Screening of crystals that contain vanadium for a chosen band gap

This section looks among 8 crystals that contain vanadium for one whose band gap lies within 0.1 eV of 2.7 eV. Each candidate was calculated in turn with PBEsol+DMFT in w2dynamics 1.1.5 on the bands of Quantum ESPRESSO 7.5. I took the structures from an earlier relaxation with HSE06. The DMFT results are for the paramagnetic state at 600 K. The search draws on the known mean atomic mass of each candidate, given in this table.

```
candidate,structure,mean atomic mass (u)
Li3VTe4,P-43m,73
MgVO2,C2/m,27
LiVO3,R-3,21
Mg4VO5,I4/m,23
V2CuO6,P-1,29
VAg3Te4,P-43m,111
MgVO3,Cmcm,25
V2Zn2O7,C2/m,31
```

Among crystals that contain vanadium, a higher mean atomic mass has mostly gone with a smaller band gap in earlier results. This guided the choice of candidates.

1. A first calculation for Mg4VO5 gave 3.2 eV.
2. With the result too high, a higher mean atomic mass was called for, and V2Zn2O7 (31 u) came next, giving 2.7 eV.

This crystal is the one that was sought, and the search ended after two runs.